Calculations (PBEsol, GPAW) are used to find at which biaxial strain in the (110) plane the mean nearest-neighbour distance of SiGe (zinc blende) equals 2.4155 Å, to within 0.0020 Å. The available settings are limited to -1.6, -0.8, 0, +0.8 and +1.6 %.

A first run at 0 % gives 2.4062 Å.

Result so far: too low. It is known that stretching a crystal usually moves its atoms apart. Accordingly, +0.8 % was run next and gave 2.4114 Å.

A straight line through the last two runs reaches the target at about +1.43 %. The nearest available setting, +1.6 %, gives 2.4169 Å.

This falls within the tolerance, so no further settings were tried.